Among 15 crystals that contain cadmium, we look for an effective electron mass of 0.110 mₑ. A deviation of up to 0.010 mₑ is accepted. Candidates are calculated one by one with LDA, using VASP. The table lists the band gap for each candidate. These values come from earlier calculations.

\begin{tabular}{lrr}
\hline
candidate & structure & band gap (eV) \\
\hline
MgZn3CdS5 & R3m & 1.63 \\
MgAl3GaCdO8 & R3m & 3.31 \\
Mg2ZnCd3O6 & Cm & 0.60 \\
RbCdCl3 & cubic perovskite & 1.63 \\
MgCdPI & P3m1 & 0.33 \\
CdS & zinc blende & 0.95 \\
Lu2CdS4 & spinel & 0.80 \\
Mg3Cd4HgTe8 & Pm & 0.82 \\
Na2Cd3Te4 & P-43m & 0.90 \\
Cd4TeSe2S & Pm & 0.30 \\
Zn4CdSnO6 & R3 & 1.55 \\
Ga2Cd3GeO8 & Cm & 0.53 \\
Al2Cd3SiO8 & Cm & 1.07 \\
GaInCd3GeO8 & Cm & 0.45 \\
Mg2ZnCd2HgTe6 & C2 & 0.93 \\
\hline
\end{tabular}

Earlier results for crystals that contain cadmium show that a larger band gap mostly goes with a larger effective electron mass. This guides the choice.

First candidate: Mg2ZnCd2HgTe6. Result: 0.085 mₑ. Below the target. Next candidate: CdS, with a larger band gap of 0.95 eV. Result: 0.105 mₑ. This is the crystal we wanted. It took two runs.